**Finding the share of In replaced by Al that gives In2AsP (R3m) a wanted lattice parameter b**

We want to find the share of In replaced by Al at which In2AsP (R3m) attains a lattice parameter b of 4.1129 Å, to within 0.0200 Å. This is done with a series of calculations using PBE in VASP. Runs can be made at 0, 25, 50, 75 and 100 %, but not at values in between or beyond these.

Starting at 75 %, we obtain 4.0455 Å.
Because the value falls short of the target and one point alone does not reveal the trend, we add a run at 50 %, which yields 4.1240 Å.
This meets the target of 4.1129 Å within the tolerance, and so the search is finished.
By interpolating between the results, we estimate that 4.1129 Å exactly would correspond to about 53.5 %.